Our aim was to tune the biaxial strain in the (001) plane until the mean nearest-neighbour distance of MgZn3O4 (I-42m) came within 0.001 Å of 1.966 Å. All runs were done in Quantum ESPRESSO 7.5 with PBEsol. The calculations could be done at -1.5, 0, +1.5 and +3 % only.

The run at 0 % comes out at 1.969 Å. Our current value is too high. From physics we expect that stretching a crystal usually moves its atoms apart. Following that, we chose -1.5 %, and it gave 1.964 Å. So the search ends without a match. The results for the neighbouring settings -1.5 % and 0 % bracket 1.966 Å, but both are outside the tolerance. We report -1.5 %, which is closest with 1.964 Å. A straight-line estimate between the two gives about -0.9 %.